### Which biaxial strain in the (100) plane gives the wanted density for GeS2 (I-42d)

Target: a density of 2.94 g/cm³ for GeS2 (I-42d), within 0.01 g/cm³. I vary the biaxial strain in the (100) plane and calculate with MACE-MPA-0, using MACE 0.3.16. Only -1, 0, +1 and +2 % can be computed, so I stay with those.

The first run, at -1 %, gives 3.03 g/cm³. The value so far is too high. Since stretching a crystal usually lowers its density, I moved to 0 %, which gave 2.99 g/cm³. From a straight line through the last two runs: about +1.3 %. Next run at +1 %, the closest I can use. Result: 2.94 g/cm³. This is within tolerance: 2.94 g/cm³ at +1 %, after three runs.